Selecting among arsenic-doped crystals by maximum gap near the Fermi level

Among 13 arsenic-doped crystals, one with a maximum gap near the Fermi level of 1.45 eV, within 0.05 eV, is wanted. Calculations with PBE+D3(BJ) in VASP treat one candidate at a time. Previous calculations supply the change in volume per atom for all candidates. They are listed below.

| candidate | crystal structure | defect | change in volume (%) |
|---|---|---|---|
| Sb4Te3Se3 | P1 | As-doped, cell of 30 atoms | -2.3 |
| Ga2In2TeSe3 | P3m1 | As-doped, cell of 32 atoms | -1.1 |
| SiS2 | Ibam | As-doped, cell of 36 atoms | 0.2 |
| Ga3P3H2 | R3m | As-doped, cell of 32 atoms | 1.0 |
| WTeS | P-3m1 | As-doped, −2.25% biaxial strain in the (0001) plane, cell of 24 atoms | -1.5 |
| WMo3S8 | Pmm2 | As-doped, cell of 24 atoms | -0.3 |
| WMoSe2S2 | Pm | As-doped, cell of 24 atoms | -1.3 |
| WSeS | P-6m2 | As-doped, cell of 24 atoms | 0.0 |
| W3MoTe4Se4 | Pmm2 | As-doped, cell of 24 atoms | -2.2 |
| HfSn4Se3S7 | Cm | As-doped, cell of 30 atoms | -0.5 |
| ZrHf2Se4S2 | Cm | As-doped, cell of 27 atoms | -1.4 |
| SnSeS | P3m1 | As-doped, cell of 27 atoms | -2.1 |
| SbSI | Pnma | As-doped, cell of 24 atoms | 0.8 |

For arsenic-doped crystals, previous results link the two properties. A larger change in volume per atom usually comes with a larger maximum gap near the Fermi level. This guides the choice.

The search starts with As-doped Ga2In2TeSe3. The result is 0.21 eV.

The result falls short of the target. We therefore turn to As-doped Ga3P3H2, whose change in volume per atom of 1.0 % is larger. Its value is 1.42 eV.

This meets the target of 1.45 eV within the tolerance. The crystal sought has been found after two runs.